### Search over strain along [001] under uniaxial stress for a set volume per atom in SrNbO3 (cubic perovskite)

Target: a volume per atom of 12.756 Å³ for SrNbO3 (cubic perovskite), within 0.010 Å³. The setting varied is strain along [001] under uniaxial stress, and each run uses PET-OMAD-S in UPET 0.3.1. Runs can be performed only at -3, -2, -1 and 0 %.

The first run, at 0 %, gives 12.995 Å³. Current value: too high. As stretching a crystal usually gives it more volume, the search turns to -1 %, which returns 12.917 Å³.

A linear estimate from the last two runs puts the target near -3.1 %. The closest setting available, -3 %, gives 12.759 Å³. That is close enough to 12.756 Å³, and the search finishes here.